The task is to tune the biaxial strain in the (100) plane for ZnCdBr2Cl2 (Cm) until its band gap is 4.206 eV, give or take 0.009 eV. Each run is an HSE06@PBE calculation in GPAW. The atomic positions and cells were first relaxed with r2SCAN+D3(BJ). The available settings are 0, +1, +2 and +3 %. No other values can be run.

Starting at +3 % gives 4.072 eV.

As the first run was made at an end of the range and fell short, there is just one direction left to explore. Trying +2 % gives 4.150 eV.

The last two runs define a straight line. It meets the target at roughly +1.3 %. At +1 %, the nearest setting, we get 4.209 eV.

Close enough. The search stops after three runs.

For reference, the full list of runs follows. They are in the order they were done.

| strain (%) | band gap (eV) |
|---|---|
| 3 | 4.072 |
| 2 | 4.150 |
| 1 | 4.209 |